For Ti2CoSi (F-43m), we seek the biaxial strain in the (001) plane at which the mean nearest-neighbour distance comes to 2.5930 Å within 0.0003 Å, using MACE-MPA-0 calculations in MACE 0.3.16. Calculations are available only at -2, -1, 0, +1 and +2 %, so the answer must be chosen from these settings.

The first run, at 0 %, gives 2.5970 Å. The value so far is too high. Since stretching a crystal usually moves its atoms apart, the next run uses -2 %, which gives 2.5923 Å. Between -2 % and 0 % the value passes the target, so the search continues at -1 %, which gives 2.5930 Å. The target of 2.5930 Å is thereby reached within the tolerance, after three runs in total.